We sought, among 10 phosphorus-doped crystals, a crystal with a change in volume per atom of -0.91 %, within 0.20 %. The change in volume per atom was calculated for one candidate at a time with PBEsol in VASP 6.6.1.

The table below gives the distance to the site's neighbours of each candidate, taken from earlier calculations.

| candidate | crystal structure | defect | mean distance to neighbours (Å) |
|---|---|---|---|
| MgS | P6_3mc | P-doped, cell of 48 atoms | 2.52 |
| ZnCdSiO4 | I2_12_12_1 | P-doped, cell of 28 atoms | 2.21 |
| LaScTa2O8 | Cm | P-doped, cell of 24 atoms | 2.53 |
| Be4TeO7 | F-43m | P-doped, cell of 48 atoms | 1.97 |
| Pb3Se2S | I4/mmm | P-doped, cell of 30 atoms | 2.89 |
| TiC | rock salt | P-doped, cell of 32 atoms | 2.29 |
| TaWN2 | P-6m2 | P-doped, cell of 36 atoms | 2.34 |
| HfTi2NbO8 | Cmm2 | P-doped, cell of 24 atoms | 2.44 |
| Si3Ge | P2/m | P-doped, cell of 32 atoms | 2.34 |
| BaS | rock salt | P-doped, cell of 32 atoms | 3.22 |

Previous results for phosphorus-doped crystals show a general tendency for the change in volume per atom to be smaller when the distance to the site's neighbours is larger, and candidates were chosen with this in mind.

1. We began with P-doped TiC, obtaining a change in volume per atom of 3.07 %.
2. This is too high, so a crystal with a larger distance to the site's neighbours was chosen next: P-doped Pb3Se2S, with a distance to the site's neighbours of 2.89 Å. It gives -1.46 %.
3. This is too low, so a crystal with a smaller distance to the site's neighbours was chosen next: P-doped LaScTa2O8, with a distance to the site's neighbours of 2.53 Å. It gives -0.34 %.

After three runs, the search was stopped without a match. On the basis of the results obtained and the rule used to guide the search, the crystal sought should have a distance to the site's neighbours between 2.53 Å and 2.89 Å, but none of the untried candidates falls within this range. The closest value found was that of P-doped Pb3Se2S, at -1.46 %.